The question is at which biaxial strain in the (001) plane the mean nearest-neighbour distance of MgCdHF3 (Cmcm) reaches 1.918 Å, within 0.001 Å. Calculations with PBEsol in SIESTA answer it. The calculations cover only the settings 0, +0.5, +1 and +1.5 %.

At 0 %, the first run gives 1.910 Å.

The next run uses +1 % and gives 1.918 Å. This choice follows from the last result, which was too low, and from the fact that stretching a crystal usually moves its atoms apart.

With this, the target is reached. Two runs were needed in total.